For Al2In4SbAs5 (Cm), the biaxial strain in the (100) plane is sought at which the density comes to 5.05 g/cm³, with a tolerance of 0.01 g/cm³. Each run uses PET-OMAD-S as implemented in UPET. The available runs are restricted to the settings -2, -1, 0, +1 and +2 %.

Starting at 0 %, the calculation returns 5.11 g/cm³. It is known that stretching a crystal usually lowers its density. With the present value too high, the appropriate next setting is +2 %, and it gives 4.98 g/cm³. Drawing a straight line through the two most recent results gives about +0.9 % for the target. The run at +1 %, the nearest available setting, gives 5.05 g/cm³. The result agrees with the target of 5.05 g/cm³ within the tolerance, so no further run is needed.